**Searching crystals that contain thallium for a wanted net spin moment per atom**

The task is to find which of 9 crystals that contain thallium has a net spin moment per atom of 0.117 μB, within 0.020 μB. For this, the net spin moment per atom of one candidate after another is calculated with r2SCAN, using VASP.

The table below gives the volume per atom for each candidate, as obtained in earlier calculations.

| candidate | volume per atom (Å³) |
|---|---|
| TlNiF3 (cubic perovskite) | 13.5 |
| La3V3Tl2C2 (P-4m2) | 21.5 |
| Tl2MoCl6 (Fm-3m) | 26.6 |
| Cr2TlBiO6 (Pmm2) | 12.9 |
| TlFeAg2S4 (I-4) | 23.3 |
| VTlAgF6 (F-43m) | 17.1 |
| MnTl4SnF12 (R-3m) | 17.4 |
| TlCoF3 (P4/mmm) | 13.9 |
| Tl3Fe (P4_2/mnm) | 25.0 |

Among crystals that contain thallium, a larger volume per atom has mostly been found together with a larger net spin moment per atom in earlier results. The search is guided by this rule.

1. To begin with, the net spin moment per atom of Tl3Fe is calculated. It is 0.657 μB.
2. The result lies above the target. For this reason TlCoF3 is taken next, as its volume per atom is smaller (13.9 Å³). A value of 0.000 μB is obtained.
3. A straight line through the last two results puts the target at a volume per atom of about 15.9 Å³. Of the remaining candidates, VTlAgF6 comes nearest, with 17.1 Å³, and gives 0.111 μB.

Since the result is close enough to the target, 0.117 μB, this crystal is taken as the answer.